Matching a target surface energy within films with (10-10) faces

The aim is to identify, among 9 films with (10-10) faces, a crystal with a surface energy of 0.88 J/m² within 0.07 J/m², calculating the surface energy of one candidate after another with PBE in the unnamed plane-wave code.

Values of the mean nearest-neighbour distance from earlier calculations are available for all candidates and are shown below.

```
candidate,crystal structure,film,mean nearest-neighbour distance (Å)
CdS(10-10),wurtzite,14.6 Å,2.5185
Ni(10-10),hcp,12.9 Å,2.4529
Al3In3Sb2AsP3(10-10),P31m,6.3 Å,2.4976
MgTe(10-10),NiAs type,7.3 Å,2.9353
CrSb(10-10),NiAs type,10.4 Å,2.7255
AlW2N(10-10),P6_3/mmc,9.8 Å,2.2435
NbN(10-10),NiAs type,5.2 Å,2.1332
ZnO(10-10),wurtzite,14.2 Å,1.9522
Nb2AlC(10-10),P6_3/mmc,10.8 Å,2.3163
```

The choice is guided by earlier results for films with (10-10) faces, in which the surface energy mostly falls as the mean nearest-neighbour distance rises. The first candidate is AlW2N(10-10), with a calculated surface energy of 2.07 J/m². Since the result lies above the target, the next candidate should have a larger mean nearest-neighbour distance. The crystal CrSb(10-10), with 2.7255 Å, gives 0.91 J/m². This result lies within the tolerance, and the crystal is the one sought.